The question here is at which biaxial strain in the (001) plane the density of states near the Fermi level of TaVRu2 (P4/mmm) reaches 0.83 states/eV per atom, within 0.01 states/eV per atom. Calculations with PBEsol in SIESTA are used to answer it. Calculations are available only at the following settings: -2.25, -1.5, -0.75 and 0 %.

The first run, at 0 %, gives 0.95 states/eV per atom.

Starting at the limit of the range, the first run gave too high a value. The remaining settings all lie on one side of it. Of these, -0.75 % comes next. Its run gives 0.90 states/eV per atom.

From a linear estimate based on the last two runs, the target should be reached near -1.80 %. The closest setting we can use is -1.5 %, and it yields 0.86 states/eV per atom.

Following a straight line through the previous two results leads to about -2.06 %, so the next run is at -2.25 %. It gives 0.83 states/eV per atom.

With that, the target is met within the tolerance, and the search ends.